The band gap across crystals that contain tin: looking for a given value

The goal is to find which of 9 crystals that contain tin has a band gap of 0.71 eV, within 0.09 eV. The band gap is calculated with RPBE in GPAW 26.7.0, one candidate at a time. A relaxation with PBEsol was done first. The calculations here use the resulting structures. For all candidates, the mean atomic mass is already available. The following table lists it.

\begin{tabular}{lrr}
\hline
candidate & structure & mean atomic mass (u) \\
\hline
CeAuSn & P6\_3mc & 152 \\
NaLaSn2O6 & I-42m & 50 \\
CdSnO3 & R3c & 56 \\
Ba2TiSnSe6 & P4/mmm & 92 \\
BaZr2SnO6 & Pmm2 & 53 \\
CdSnO3 & R32 & 56 \\
Ge3Sn & P6\_3mc & 84 \\
Cu2AgSn & F-43m & 88 \\
SnPbO3 & cubic perovskite & 75 \\
\hline
\end{tabular}

Among crystals that contain tin, a higher mean atomic mass mostly goes with a smaller band gap. This is known from earlier results. It helps us choose the next candidate.

For the first run, I chose BaZr2SnO6. Its calculated band gap is 2.86 eV.

This result is too high. So the next candidate should have a higher mean atomic mass. I chose Ba2TiSnSe6, with a mean atomic mass of 92 u. It gives 0.00 eV.

A straight line through the last two results puts the target at a mean atomic mass of about 82 u. Of the remaining candidates, Ge3Sn comes nearest, with 84 u. It gives 0.00 eV.

This result is too low. So the next candidate should have a lower mean atomic mass. I chose CdSnO3 (R3c), with a mean atomic mass of 56 u. It gives 0.79 eV.

The result lies within the tolerance. This crystal is the answer, found after four runs.